Our goal here is a density of states near the Fermi level of 0.836 states/eV per atom for TiNbMo2 (Imm2), within 0.005 states/eV per atom. We vary the biaxial strain in the (001) plane and calculate each setting with LDA in FLEUR MaX-R8.1. The structures we start from come out of an earlier relaxation with PBEsol, not with the method used here. The settings we can actually compute are 0, +0.8, +1.6 and +2.4 %, and that is the full list.

Our first try is at +2.4 %, and it comes out at 0.947 states/eV per atom. Starting at an end of the range, we get a value that is too high. That leaves one direction to search in. +0.8 % comes next and gives 0.885 states/eV per atom. Fitting a straight line to the last two results, we land at roughly -0.46 %. The closest setting is 0 %, and there we get 0.838 states/eV per atom. Close enough: the result sits within the tolerance, so the search ends here.